The strain along [100] under uniaxial stress at which the uniaxial stress of B8PN7 (Cm) reaches -6.14 GPa, within 1.00 GPa, was sought by calculations at the PET-MAD-S 1.6 level with UPET 0.3.1. No runs can be carried out except at -1.6, -0.8, +0.8 and +1.6 %.

The search was started at +0.8 %. The result was 6.15 GPa. A value that is too high has been obtained up to this point. Since more stretching needs more tensile stress, the setting -1.6 % is selected next, and the result is -13.27 GPa.

Drawing a straight line through the last two points yields about -0.72 % for the target. The next run was therefore performed at -0.8 %, giving -6.49 GPa. This lies within the tolerance, and the search is ended.